Calculations with PBEsol+DMFT in w2dynamics are used to find which of 11 crystals that contain copper has a quasiparticle mass enhancement of 1.00 to within 0.01, treating one candidate at a time. All calculations used structures that had previously been relaxed with r2SCAN. The DMFT results are for the paramagnetic state at 600 K. The maximum lasting d-shell moment of each candidate is known from earlier calculations and is listed below.

```
candidate  structure  max. lasting moment of a d shell (μB)
Ni3CuSn2      P6/mmm                                   0.08
TiCu4Pt        F-43m                                   0.12
Al4Ni3Cu        Cmmm                                   0.03
Nb3Cu4        I4/mmm                                   0.18
Co2CuPtO4       P2/m                                   0.22
Nb2Cu3        I4/mmm                                   0.20
HfCuN2          P3m1                                   0.02
LaCuO3          R-3c                                   0.10
Cu3SbS4         Amm2                                   0.01
CuPd2         I4/mmm                                   0.07
Fe7Cu          Fm-3m                                   1.88
```

Earlier results for crystals that contain copper show that those with a larger maximum lasting d-shell moment mostly have a larger quasiparticle mass enhancement. This guides the choice of candidates.

Beginning with Co2CuPtO4, the calculation yields a quasiparticle mass enhancement of 1.17. To bring the result down, a candidate with a smaller maximum lasting d-shell moment is needed. The next calculation is for TiCu4Pt, with a maximum lasting d-shell moment of 0.12 μB, and gives 1.05. The result lies above the target. Moving to a smaller maximum lasting d-shell moment, the next candidate is Ni3CuSn2 (0.08 μB), which gives 1.33. Against the expected tendency, Ni3CuSn2 takes the result further from the target. The maximum lasting d-shell moment evidently does not determine the outcome alone, and the search goes on. As the value is too high, a candidate with a smaller maximum lasting d-shell moment is selected, namely HfCuN2, with 0.02 μB. Its result is 1.01. This crystal is therefore the one sought, and the search ends here.